One candidate at a time, LDA runs in CP2K 2026.2 look for a crystal among 10 films that contain cadmium with an ionisation energy of 5.596 eV, within 0.100 eV. The geometries used here were relaxed with PBEsol beforehand.

Each candidate's band gap, taken from earlier calculations:

| candidate | crystal structure | film | band gap (eV) |
|---|---|---|---|
| ZnCd3Se4(11-20) | P3m1 | 6.3 Å | 1.8 |
| Zn4CdSe5(11-20) | R3m | 6.1 Å | 1.8 |
| CdSO4(100) | Pmn2_1 | 6.5 Å | 2.9 |
| CdTe(11-20) | wurtzite | 9.2 Å | 1.7 |
| NaLaCd4P4(100) | P2/m | 7.0 Å | 0.9 |
| CdHg4Te5(11-20) | R3m | 4.6 Å | 1.6 |
| CdF2(110) | fluorite | 21.0 Å | 2.5 |
| MgCdSeS(11-20) | R3m | 6.2 Å | 2.1 |
| Cd2SnO4(010) | Pbam | 10.0 Å | 0.6 |
| Cd3HgTe4(010) | Cm | 6.9 Å | 1.7 |

Among films that contain cadmium, those whose band gap is larger have mostly shown a higher ionisation energy in earlier results. The search uses this as a guide.

First candidate: NaLaCd4P4(100), with an ionisation energy of 4.580 eV.

To go up, the next choice is CdHg4Te5(11-20), whose band gap of 1.6 eV is larger. It gives 5.250 eV.

A straight line through the two latest results reaches the target at a band gap of about 2.0 eV. Next is MgCdSeS(11-20), the closest left at 2.1 eV, giving 5.984 eV.

To come down, the next choice is ZnCd3Se4(11-20), whose band gap of 1.8 eV is smaller. It gives 5.956 eV.

This is too high. The next candidate should have a smaller band gap. CdTe(11-20), at 1.7 eV, gives 5.548 eV.

This is the crystal that was wanted, and the search ends.